To identify which of 11 crystals that contain aluminium reaches an effective hole mass of 0.150 mₑ, within 0.030 mₑ, the candidates are calculated in turn with PBEsol in CP2K. The crystal structures had been relaxed beforehand with PBE. The band gap of each candidate is known from earlier calculations and is listed below.

| candidate | structure | band gap (eV) |
|---|---|---|
| Al6GaAs7 | R3m | 1.074 |
| AlIn4P5 | R3m | 0.689 |
| YAl3B2N6 | P3m1 | 2.207 |
| Y4Sc2AlInN8 | Pm | 0.542 |
| TaAlPb2O6 | P4/mmm | 1.345 |
| AlInSbP | Cm | 0.373 |
| Al6GaP7 | R3m | 1.403 |
| Al5GaAsP5 | Pmm2 | 1.324 |
| Al3InB2N6 | P3m1 | 1.002 |
| Al6GaSb7 | R3m | 0.528 |
| Y2Al3BN6 | P3m1 | 1.151 |

It is known from earlier results for crystals that contain aluminium that the effective hole mass is mostly larger when the band gap is larger. The search is directed accordingly. An effective hole mass of 0.320 mₑ is obtained for the first candidate, Al5GaAsP5. The result exceeds the target, and a candidate with a smaller band gap is therefore chosen, namely Al3InB2N6 (1.002 eV). It yields 0.701 mₑ. Against the rule of thumb, the result for Al3InB2N6 lies further from the target, so other factors besides the band gap must play a role. The search continues. Since the target has been exceeded, AlInSbP is chosen for its smaller band gap of 0.373 eV, and it gives 0.112 mₑ. With a straight line through the last two results, the target is placed at a band gap of about 0.414 eV. Of the candidates left, Al6GaSb7 is nearest, at 0.528 eV, and the result is 0.123 mₑ. The target value of 0.150 mₑ is reached with this crystal, after four runs in total.